### Finding the biaxial strain in the (100) plane that gives Fe2Ni5Pt (Pmmm) a chosen mean nearest-neighbour distance

The question here is at which biaxial strain in the (100) plane the mean nearest-neighbour distance of Fe2Ni5Pt (Pmmm) reaches 2.400 Å, within 0.004 Å. We answer it with calculations using PBEsol in VASP. Calculations are available only at the following settings: -3.6, -2.4, -1.2 and 0 %.

At 0 %, the first run gives 2.477 Å. We know that stretching a crystal usually moves its atoms apart. With the value too high, the next run uses −1.2 % and gives 2.456 Å. From a linear estimate based on the last two runs, the target should lie at about −4.4 %. Running at −3.6 %, the closest available setting, gives 2.398 Å. This is within the tolerance, so the search stops here.